The question is at which biaxial strain in the (0001) plane the band gap of MgZn4O5 (R3m) reaches 0.86 eV, within 0.01 eV. We answer it with PBE calculations in VASP 6.6.1. Any run has to use one of 0, +1.5, +3 and +4.5 %. Settings in between are not available.

Starting from +4.5 %, we obtain 0.77 eV.

The first run used a setting at the end of the range. Its result was too low. Only settings on one side remain. The next run uses +3 %. It gives 0.86 eV. That is within the tolerance, so the search stops here.